Searching among films with (110) faces for a given ionisation energy

The question was which of 14 films with (110) faces would reach an ionisation energy of 4.49 eV, to within 0.10 eV. To answer it, the ionisation energy was calculated for one candidate after another with LDA, using GPAW. Before these calculations, all structures had been relaxed with PBEsol.

For each candidate, the band gap was known from earlier calculations. The values were as follows.

| candidate | crystal structure | film | band gap (eV) |
|---|---|---|---|
| K2Tl3I5(110) | – | 15 Å, K at the surface | 1.76 |
| InAlN2(110) | I-42d | 6.6 Å | 0.97 |
| Mg2Sn(110) | antifluorite | 9.5 Å | 0.28 |
| ZnBeO2(110) | I-42d | 7.5 Å | 2.69 |
| GaN(110) | zinc blende | 7.9 Å | 1.60 |
| AlCuSe2(110) | I-42d | 5.9 Å | 0.63 |
| GaAlAs2(110) | Pmn2_1 | 10.8 Å | 0.94 |
| TlI(110) | – | 15 Å, Tl at the surface | 1.46 |
| MgWO4(110) | I4_1/amd | 4.8 Å | 3.41 |
| SiO2(110) | C222_1 | 13.1 Å | 1.75 |
| TiO2(110) | I4_1/amd | 10.7 Å | 2.26 |
| ZnS(110) | zinc blende | 7.6 Å | 2.41 |
| Be5Sn5Sb4P6(110) | – | 10 Å, Sb at the surface | 0.45 |
| InAs(110) | zinc blende | 4.3 Å | 1.43 |

Earlier results for films with (110) faces showed that those with a larger band gap mostly had a higher ionisation energy, and this was used to guide the choice of candidates.

The first candidate was SiO2(110), with a calculated ionisation energy of 6.40 eV. This was too high, so a crystal with a smaller band gap was chosen next: Mg2Sn(110), whose band gap was 0.28 eV. It gave 3.92 eV. A linear estimate based on the last two results gave a band gap of about 0.62 eV. The closest remaining candidate, AlCuSe2(110) at 0.63 eV, gave 5.71 eV. The last two results, joined by a straight line, pointed to a band gap of about 0.39 eV. The next candidate was therefore Be5Sn5Sb4P6(110), with 0.45 eV, and it gave 4.80 eV. In total, four runs were made. Judging from the results and the rule used for the search, the band gap of the wanted crystal was expected to lie between 0.28 eV and 0.45 eV. None of the remaining candidates had a band gap in this range, so the search ended there. The closest value had been 4.80 eV, obtained for Be5Sn5Sb4P6(110).